# Finding a target formation energy among crystals of three elements

My aim was to find a crystal among 12 crystals of three elements with a formation energy of −0.60 eV/atom, allowing a deviation of 0.10 eV/atom. Each candidate was calculated separately with PBEsol in SIESTA.

For each candidate, the volume per atom is known from earlier calculations, as shown in the following table.

| candidate | volume per atom (Å³) |
|---|---|
| Li6In5Cd (P3m1) | 19.23 |
| SiGe3Pb2 (P3m1) | 28.39 |
| LaNbO4 (P-4m2) | 12.39 |
| ZrTiGe2 (Pmma) | 17.34 |
| ZrTiGe2 (Pmmn) | 17.35 |
| Al4NiCu3 (R3) | 12.90 |
| MoSnO4 (Pmn2_1) | 11.98 |
| La4P2S3 (P-6m2) | 28.40 |
| ScAlO3 (R32) | 10.09 |
| CdHg4Se5 (I-4m2) | 29.54 |
| MnRuSn4 (I422) | 19.46 |
| TiCoSi (Pnma) | 12.72 |

I chose the next candidate based on earlier results for crystals of three elements, where a larger volume per atom usually comes with a higher formation energy. The first candidate I calculated was MoSnO4, and its formation energy came out as −1.76 eV/atom. This was too low, so I chose a crystal with a larger volume per atom next: Li6In5Cd, whose volume per atom is 19.23 Å³. It gave −0.33 eV/atom. A straight line through the last two results puts the target at a volume per atom of about 17.86 Å³. Of the candidates left, ZrTiGe2 (Pmmn) (17.35 Å³) comes nearest, and it gave −0.62 eV/atom. This crystal matches the target of −0.60 eV/atom within the tolerance, which ended my search.